Screening crystals that contain selenium for a prescribed elastic constant C44

We search 11 crystals that contain selenium for an elastic constant C44 of 40.2 GPa, allowing a tolerance of 0.7 GPa. Each candidate is treated individually with the chgnet package at the CHGNet 0.3.0 level.

For each candidate, the mean nearest-neighbour distance has been determined in earlier calculations. These values are collected below.

```json
[
  {"candidate": "GeSe (rock salt)", "mean nearest-neighbour distance (Å)": 2.833},
  {"candidate": "ZnCd3Se4 (P-43m)", "mean nearest-neighbour distance (Å)": 2.569},
  {"candidate": "MgSe (rock salt)", "mean nearest-neighbour distance (Å)": 2.749},
  {"candidate": "Ba2Fe2H2Se2O (I4/mmm)", "mean nearest-neighbour distance (Å)": 2.492},
  {"candidate": "MgHgSe2 (P-4m2)", "mean nearest-neighbour distance (Å)": 2.637},
  {"candidate": "HgCdSe2 (P-4m2)", "mean nearest-neighbour distance (Å)": 2.693},
  {"candidate": "Mn3SeO6 (R-3)", "mean nearest-neighbour distance (Å)": 1.941},
  {"candidate": "Hg2SeS (P-4m2)", "mean nearest-neighbour distance (Å)": 2.630},
  {"candidate": "CdSe (zinc blende)", "mean nearest-neighbour distance (Å)": 2.687},
  {"candidate": "Mg2SeS (P-4m2)", "mean nearest-neighbour distance (Å)": 2.506},
  {"candidate": "SnSe (rock salt)", "mean nearest-neighbour distance (Å)": 3.031}
]
```

Within crystals that contain selenium, a larger mean nearest-neighbour distance has mostly been found together with a lower elastic constant C44 in previous results, and this observation informs which candidate is examined next.

The initial candidate, HgCdSe2, returns an elastic constant C44 of 2.5 GPa. This result is too low, so a crystal with a smaller mean nearest-neighbour distance is chosen next: Mn3SeO6, with a mean nearest-neighbour distance of 1.941 Å. It gives 40.0 GPa. The target is reached by Mn3SeO6, which gives 40.0 GPa, after two runs in total.